**Finding the thickness of a film with (100) faces that gives Li2GePbS4 (I-42m) a chosen mean nearest-neighbour distance**

For Li2GePbS4 (I-42m), the mean nearest-neighbour distance should reach 2.3830 Å, within 0.0004 Å. The task is to find the thickness of a film with (100) faces at which this happens. Each run is a PET-OMat-S calculation in UPET 0.3.1. We were limited to runs at 6.5, 9.7, 13 and 16.2 Å.

At 13 Å, the first run gives 2.3822 Å. The result is below the target. With only one run, the direction is not yet known. A second run at 16.2 Å gives 2.3833 Å. This value is close enough to 2.3830 Å. No further runs are needed.